Target minimum direct gap in crystals of space group P-6m2

Goal: find one of 11 crystals of space group P-6m2 with a minimum direct gap of 2.45 eV, within 0.08 eV. Candidates are calculated one by one with r2SCAN in GPAW.

Earlier calculations give the formation energy of every candidate. The values are listed below.

```
candidate  formation energy (eV/atom)
Zn2SeS                        -0.5713
Al2CO                         -1.3679
SrPt2PbO6                     -1.1537
YAlN2                         -1.2306
BaLiAs                        -1.1276
BaAs                          -1.2360
BaP                           -1.1447
BaSb                          -1.1909
HfSiO4                        -3.1624
Ca3ZnO4                       -2.6332
Lu2BeP2S                      -1.2068
```

The choice follows a trend seen in earlier results for crystals of space group P-6m2. When the formation energy is higher, the minimum direct gap is mostly smaller.

1. The first candidate is HfSiO4. Its minimum direct gap comes out as 5.36 eV.
2. Too high. We pick a candidate with a higher formation energy, Al2CO (-1.3679 eV/atom). The result is 2.50 eV.

This crystal meets the target of 2.45 eV. The search ends here.